We look for a crystal among 12 crystals that contain sulfur with a minimum direct gap of 0.86 eV, to within 0.06 eV. Each run covers one candidate, with WC in SIESTA. Relaxation of the structures was done earlier, with PBE.

Known mean atomic masses of the candidates:

```
candidate         mean atomic mass (u)
CdZnS2 (R3m)                        60
SnPS3 (P2_1/c)                      49
MgCd5Te3S3 (Pm)                     89
Zn2PbSeS2 (P3m1)                    80
Mg6ZnS7 (R-3m)                      31
Hf3TiS8 (P-4m2)                     70
Zn4CdTeS4 (R3m)                     63
Al2SeS (Pmn2_1)                     41
Pb3SeS2 (Imm2)                     127
TlPt2S3 (P-3m1)                    115
PdSeS (Pca2_1)                      72
Ga2SeS (Pmn2_1)                     63
```

For crystals that contain sulfur, earlier results link a higher mean atomic mass mostly to a smaller minimum direct gap. The next candidate is chosen accordingly. The first candidate is PdSeS, with a minimum direct gap of 1.04 eV. Too high. We move to a higher mean atomic mass and take Zn2PbSeS2 (80 u), which gives 0.88 eV. This crystal is therefore the one looked for. Search complete after two runs.